It was to be found at which biaxial strain in the (0001) plane the mean nearest-neighbour distance of Sc5In2N7 (R-3m) comes to 2.2797 Å, within 0.0010 Å. For this, calculations were run with PBE in VASP. Runs can only be carried out at the following settings: 0, +0.75, +1.5 and +2.25 %.

First, a run at 0 % was made, giving 2.2713 Å. Because the result so far was too low and stretching a crystal usually moves its atoms apart, +0.75 % was chosen next. It gave 2.2801 Å. This lies within the tolerance, and the search was stopped after two runs. Exactly 2.2797 Å would be obtained at about +0.716 %, as estimated by interpolation between the runs.